## Finding the biaxial strain in the (100) plane at which LuTa3O9 (P2_1/m) reaches a chosen band gap

For LuTa3O9 (P2_1/m), the question is what biaxial strain in the (100) plane gives a band gap of 4.21 eV, within 0.01 eV. Runs at different settings were calculated in VASP 6.6.1 with LAK. For the relaxation of the crystal structures, r2SCAN was used, a different method from the one behind these values. Calculations can only be carried out at the following settings: -2.25, -1.5, -0.75 and 0 %.

At 0 %, the first calculation gives 4.12 eV. Since the first result was too low and it came from the setting at the very end of the range, the search had to move in the only direction left. This led to −1.5 %, which gave 4.27 eV. The last two results suggest, using a straight line, that the target lies at about −0.90 %. The run at −0.75 %, the nearest available setting, gives 4.21 eV. Since this lies within the tolerance, no further runs are needed.

For reference, the runs described so far are summarised below in the order in which they were done.

| strain (%) | band gap (eV) |
|---|---|
| 0 | 4.12 |
| −1.5 | 4.27 |
| −0.75 | 4.21 |